The question addressed here is the thickness of a film with (10-10) faces needed for the surface energy of AlInCu2O4 (P-3m1) to reach 0.62 J/m² within 0.01 J/m². It is answered by PBEsol calculations run in VASP 6.6.1. Calculations are available only at 5.3, 8, 10.6 and 13.3 Å.

The initial run is made at 10.6 Å and gives 0.53 J/m². The result lies below the target. To find out which way to move, a second run is made at 5.3 Å, giving 0.67 J/m².

Since the results at 5.3 Å and 10.6 Å bracket the target, 8 Å is chosen next. The value there is 0.62 J/m². This satisfies the tolerance around the target 0.62 J/m², and the search concludes after three runs.